This search concerns TaNbAl4Ni2 (Cm) and its lattice parameter c. The target is 7.433 Å, with a tolerance of 0.007 Å. The setting to vary is the pressure, and the runs use PBEsol in VASP. Calculations are available only at 0, 2.5, 5, 7.5 and 10 GPa.

The search starts at 0 GPa. The result is 7.573 Å. The last value was too high. It is known that pressure usually shortens the lattice parameters. We therefore try 2.5 GPa. With this setting the result is 7.530 Å. A straight line through the two latest runs suggests about 8.1 GPa. The run is made at 7.5 GPa, the closest available setting. It gives 7.466 Å. The last two runs define a straight line. That line meets the target at about 10.1 GPa. The next run is at the nearest available setting, 10 GPa, and gives 7.436 Å. This value is close enough to 7.433 Å. The search ends after four runs.

The following table collects every run described so far. The rows follow the order of the calculations.

| pressure (GPa) | c (Å) |
|---|---|
| 0 | 7.573 |
| 2.5 | 7.530 |
| 7.5 | 7.466 |
| 10 | 7.436 |